We look for a crystal among 11 crystals of space group I-4m2 whose maximum zone-centre phonon frequency without LO shift is 352.22 cm⁻¹, within 20.00 cm⁻¹. The maximum zone-centre phonon frequency without LO shift is calculated with PET-MAD-S 1.6, using UPET, for one candidate after the other.

We already have the mean atomic mass for all candidates, as listed below.

```
candidate   mean atomic mass (u)
HfSeSN2                     63.5
Al5Sb3As2                   65.0
W4CS                       129.9
MgHg4S5                     98.7
GaSnSbS4                    62.6
In2AuBiSe2                 132.3
ScSnSbS4                    59.1
SnBN2Cl                     38.6
KGaF4                       30.8
Hg5TeS4                    125.9
SrZnAu5                    162.5
```

Among crystals of space group I-4m2, earlier results suggest that the maximum zone-centre phonon frequency without LO shift is mostly lower when the mean atomic mass is higher. The search makes use of this trend.

We begin with Hg5TeS4. Its maximum zone-centre phonon frequency without LO shift comes out as 248.32 cm⁻¹. Too low. The next choice is MgHg4S5, with a lower mean atomic mass of 98.7 u, and it yields 346.16 cm⁻¹. That is close enough to 352.22 cm⁻¹, and the search among the crystals is complete.